### Which biaxial strain in the (0001) plane gives AlGaO3 (R32) the wanted band gap

The target is a band gap of 3.61 eV for AlGaO3 (R32), within 0.02 eV, and the setting to find is the biaxial strain in the (0001) plane. The runs used PBEsol in SIESTA 5.4.2. The setup allows runs at 0, +0.5, +1 and +1.5 % and at no other settings.

The first run, at +0.5 %, gives 3.68 eV. This is above the target, and the direction is not yet known. A second run at +1 % gives 3.57 eV. There is no setting that meets 3.61 eV within the tolerance. The results for the neighbouring settings +0.5 % and +1 % lie on either side of it, and neither is close enough. +1 % is the closer one, at 3.57 eV. Joining the two results with a straight line gives about +0.82 % for the target.